At which biaxial strain in its plane does the work function of MnPTe3 (single layer) come to 4.75 eV, within 0.02 eV? This was determined from LDA calculations performed in Quantum ESPRESSO 7.5. Runs are available at -3, -1.5, 0, +1.5 and +3 % and at no other settings.

An initial calculation at 0 % returned 4.56 eV.

The value is too low, and one point alone does not indicate the direction of the trend. A second run at +3 % gave 4.74 eV.

The result is within the tolerance, and no further runs were needed. In total the search took two runs.